# Finding the biaxial strain in the (001) plane at which TiSi (Pnma) reaches a target density

The question is at which biaxial strain in the (001) plane the density of TiSi (Pnma) reaches 4.317 g/cm³, within 0.010 g/cm³. This can be answered with calculations using PBEsol in the unnamed code. Of all the settings one might want, only 0, +1, +2 and +3 % can actually be computed.

Starting at +3 %, the calculation gives 4.160 g/cm³. So far the result is too low, and because stretching a crystal usually lowers its density, the search moves to +2 %. That run gives 4.221 g/cm³.

A linear estimate based on the last two runs suggests +0.4 %. The closest setting is 0 %, and the calculation there gives 4.349 g/cm³. The results at 0 % and +2 % bracket the target. A run at +1 %, in between, gives 4.284 g/cm³. Between the neighbouring settings 0 % and +1 % the result passes through 4.317 g/cm³, but neither run lands within tolerance, so no setting qualifies. The nearest is 0 %, giving 4.349 g/cm³. A linear estimate between the two places the target near +0.5 %.